**Finding the biaxial strain in the (010) plane that gives SiGe7 (Cm) a wanted density**

At which biaxial strain in the (010) plane does the density of SiGe7 (Cm) reach 5.12 g/cm³, within 0.01 g/cm³? We answer this with PET-OMAD-S calculations in UPET 0.3.1. Keep in mind that runs can be done at -2, -1, 0, +1 and +2 % and nowhere in between.

A first run at −1 % gives 5.05 g/cm³. Because stretching a crystal usually lowers its density, a value that is too low points to −2 %. That run gives 5.12 g/cm³. This is within the tolerance, so the search stops here.